At which strain along [001] under uniaxial stress does the minimum direct gap of GaB5As6 (Pmm2) come to 0.596 eV? The answer is found by calculations with r2SCAN in VASP 6.6.1. A deviation of up to 0.008 eV is accepted. Runs are possible only at the following settings: -3, -2, -1 and 0 %.

The search starts at 0 %. The result is 0.701 eV. An extreme setting was used first. Its result is too high. This leaves the settings on one side only. The workflow selects -1 % from them and obtains 0.651 eV. A linear estimate from the last two runs puts the target near -2.1 %. The closest setting that can be used is -2 %. It gives 0.601 eV. This value lies within the tolerance. The search is complete after three runs.